**Which of the films that contain vanadium has the density of states near the Fermi level we need**

To find a crystal with a density of states near the Fermi level of 0.36 states/eV per atom (within 0.03 states/eV per atom) among 11 films that contain vanadium, I ran r2SCAN calculations in the unnamed plane-wave code, one candidate after another. Here are the mean nearest-neighbour distances of the candidates, as known from previous calculations:

| candidate | crystal structure | film | mean nearest-neighbour distance (Å) |
|---|---|---|---|
| TiVSi4(010) | Amm2 | 8.7 Å | 2.446 |
| VNi3(100) | I4/mmm | 7.1 Å | 2.397 |
| VP(10-10) | NiAs type | 13.4 Å | 2.351 |
| VB2(10-11) | P6/mmm | 11.7 Å | 1.884 |
| Ta2VC3(010) | Immm | 4.4 Å | 2.093 |
| VO2(110) | rutile | 6.4 Å | 1.804 |
| VNi2(100) | Immm | 7.5 Å | 2.385 |
| TiVCo2Si2(100) | Pmn2_1 | 7.2 Å | 2.279 |
| VCoSi(010) | Pnma | 7.0 Å | 2.274 |
| ZrV2CN2(11-20) | P3m1 | 4.5 Å | 1.997 |
| VIr3(111) | Cu3Au type | 4.4 Å | 2.491 |

Past results for films that contain vanadium show the mean nearest-neighbour distance and density of states near the Fermi level rising together for the most part, with a larger mean nearest-neighbour distance generally meaning a higher density of states near the Fermi level. That shaped the order of the search.

First up was VNi2(100), at 0.98 states/eV per atom. With the result too high, I turned to ZrV2CN2(11-20), which has a smaller mean nearest-neighbour distance (1.997 Å), and obtained 0.55 states/eV per atom. A linear estimate from the last two points suggests a mean nearest-neighbour distance of roughly 1.826 Å. The closest remaining candidate is VO2(110) at 1.804 Å, which gave 0.16 states/eV per atom. A straight line through the last two results puts the target at a mean nearest-neighbour distance of about 1.903 Å. Of those left, VB2(10-11) comes nearest with 1.884 Å, and it gave 0.34 states/eV per atom. So this is the crystal in question, and the search ended after four runs.